Screening crystals of space group Imm2 for a target band gap

Problem: which of 9 crystals of space group Imm2 has a band gap of 0.256 eV, within 0.060 eV? The band gap is calculated for one candidate at a time with r2SCAN+D3(BJ) in GPAW. Structural relaxation was not part of these runs: it had been done before with r2SCAN.

For every candidate, the mean atomic mass is known in advance:

```
candidate	mean atomic mass (u)
Ga2SeS2	56.51
Al4GaSb5	78.65
In4Cu4Se5S3	75.28
In5As3P2	86.08
Al5As3P2	42.16
Ga2S3	47.13
Ga5As3P2	63.53
CdHg4Te5	155.28
In4Cu4SeS7	63.55
```

For crystals of space group Imm2, a higher mean atomic mass mostly goes with a smaller band gap, as earlier results show. We use this to choose. A first calculation on In4Cu4Se5S3 returns 0.164 eV. Too low, then. Next is In4Cu4SeS7, whose mean atomic mass of 63.55 u is lower, and it yields 0.261 eV. This is the crystal we were looking for, so the search ends.